Which of 11 crystals that contain gold has a maximum zone-centre phonon frequency without LO shift of 200.06 cm⁻¹, within 8.00 cm⁻¹? The maximum zone-centre phonon frequency without LO shift is calculated with LDA in the unnamed code, one candidate at a time. Known values of the volume per atom, from earlier calculations, for each candidate:

| candidate | structure | volume per atom (Å³) |
|---|---|---|
| AuSb2 | Pa-3 | 24.2 |
| Li2Au | I4/mcm | 16.7 |
| NiAuSn8 | C222 | 22.9 |
| Cu3Au4PdSn4 | C2/m | 17.4 |
| AuPb2 | I4/mcm | 24.6 |
| MnAlNiAu | Pmmm | 12.9 |
| Cd2AgAu | Heusler | 17.5 |
| Cd2Au | I4/mcm | 19.5 |
| ThAu2 | P6/mmm | 21.5 |
| Hf2Au | I4/mmm | 19.3 |
| BaAu5 | P6/mmm | 20.8 |

Among crystals that contain gold, earlier results show that a larger volume per atom mostly goes with a lower maximum zone-centre phonon frequency without LO shift, and the choice follows this. For Hf2Au, the first candidate, the maximum zone-centre phonon frequency without LO shift is 170.49 cm⁻¹. Below target, so the search moves to a smaller volume per atom: Cd2AgAu at 17.5 Å³ gives 138.35 cm⁻¹. The result for Cd2AgAu moved away from the target, against the rule of thumb, so volume per atom is not all that counts. The search goes on. Since the result falls short of the target, MnAlNiAu follows, with a smaller volume per atom of 12.9 Å³, and yields 331.72 cm⁻¹. From the last two results, a straight line points to a volume per atom near 16.0 Å³. Running Li2Au, at 16.7 Å³, gives 379.48 cm⁻¹. Against expectation, Li2Au lands further from the target. Clearly volume per atom alone does not decide, and the search continues. Since the result exceeds the target, Cu3Au4PdSn4 follows, with a larger volume per atom of 17.4 Å³, and yields 201.52 cm⁻¹. This crystal is the one sought, matching 200.06 cm⁻¹. The search ends after five runs.